Among 9 films that contain boron, we look for a maximum atomic spin moment of 2.0 μB, allowing 0.1 μB. Candidates are calculated one after another with PBEsol in SIESTA.

Earlier calculations give the density of states near the Fermi level of each candidate, listed below.

```
candidate       crystal structure                    film  DOS within 0.2 eV of the Fermi level (states/eV per atom)
FeB4(010)                    Pnnm                  13.2 Å                                                      0.220
FeB(001)                     Pnma                   5.9 Å                                                      0.594
CrB2(10-11)                P6/mmm                   9.6 Å                                                      0.471
Fe2MoB4(001)                 Immm                   6.3 Å                                                      0.543
FeCoB2(100)                 I-4m2                   7.3 Å                                                      0.659
Ta2FeNiB4(001)                  –  8 Å, Fe at the surface                                                      0.464
Fe2B(101)                  I4/mcm                   4.8 Å                                                      0.821
Mn2GaB(010)                Pmn2_1                  12.9 Å                                                      0.611
CrB(001)                        –  9 Å, Cr at the surface                                                      0.735
```

Since earlier results for films that contain boron mostly pair a higher density of states near the Fermi level with a larger maximum atomic spin moment, we choose candidates accordingly.

1. We start with Ta2FeNiB4(001), which gives 1.4 μB.
2. The result is below the target. Next is FeB(001), with a higher density of states near the Fermi level of 0.594 states/eV per atom, giving 2.0 μB.

That matches the target of 2.0 μB, so this is the crystal sought.